We search 12 crystals that contain tin for a density of states near the Fermi level of 0.363 states/eV per atom, within 0.010 states/eV per atom. One candidate is calculated at a time, with PBEsol+D3(BJ) in GPAW. Before these calculations, all structures had been relaxed with r2SCAN.

Known mean atomic mass of each candidate:

| candidate | mean atomic mass (u) |
|---|---|
| AgSn2Pb2 (Ccc2) | 151.9 |
| Si4GeSn3 (P3m1) | 67.6 |
| Cu3Sn (Pmmn) | 77.3 |
| Li2AuSn (F-43m) | 82.4 |
| Cu2HgSnTeSeS2 (Cm) | 89.6 |
| AgSn (CsCl type) | 113.3 |
| Ge3Sn (P3m1) | 84.1 |
| CuAu3Sn4 (C2/m) | 141.2 |
| InCuSn (R-3m) | 99.0 |
| In2CdSnO6 (P-6m2) | 55.7 |
| Si2GeSnC2 (Imm2) | 45.3 |
| AuSn4 (Ccce) | 134.4 |

Among crystals that contain tin, a higher mean atomic mass mostly goes with a higher density of states near the Fermi level. Earlier results show this, and the search uses it.

First candidate: Cu2HgSnTeSeS2. Result: 0.077 states/eV per atom. The result is below the target. Next is AgSn2Pb2, whose mean atomic mass is higher, at 151.9 u. It gives 0.534 states/eV per atom. The last two results give a linear estimate: a mean atomic mass of about 128.6 u. Of the candidates left, AuSn4 is closest, at 134.4 u. It gives 0.445 states/eV per atom. Linear estimate: a mean atomic mass of about 118.3 u. Nearest remaining candidate: AgSn (113.3 u). Result: 0.366 states/eV per atom. This crystal is the match. The search took four runs.